**Matching a set value of formation energy in a screen of crystals that contain cadmium**

The question addressed was which of 10 crystals that contain cadmium attains a formation energy of -0.492 eV/atom, within 0.030 eV/atom. The formation energy was calculated successively for single candidates, using PBEsol with GPAW. The mean atomic mass was available for every candidate in advance and is tabulated below.

```
candidate      structure  mean atomic mass (u)
AlCd           CsCl type                  69.7
In2CdS4             Aem2                  67.2
ZnCd2Te3          Cmc2_1                 112.2
Sc6CdB2Sb         P4/mmm                  52.6
Cd2Pb2SeS3          P3m1                 101.8
Cd3TeSe2            P3m1                 103.8
MgCdHgS3            P3m1                  72.2
Mg7CdTe2Se2S4         Pm                  51.5
CdSiO3                Cm                  37.7
InCd2SbO2         I4/mmm                  82.2
```

Since, for crystals that contain cadmium, a higher mean atomic mass has mostly been accompanied by a higher formation energy in earlier results, candidates are chosen with this in view.

1. For ZnCd2Te3, calculated first, the result was -0.378 eV/atom.
2. Since the last result was too high, a candidate with a lower mean atomic mass was taken. For Cd3TeSe2 (103.8 u), -0.486 eV/atom was obtained.

This crystal is therefore the one that was sought, and the search is ended.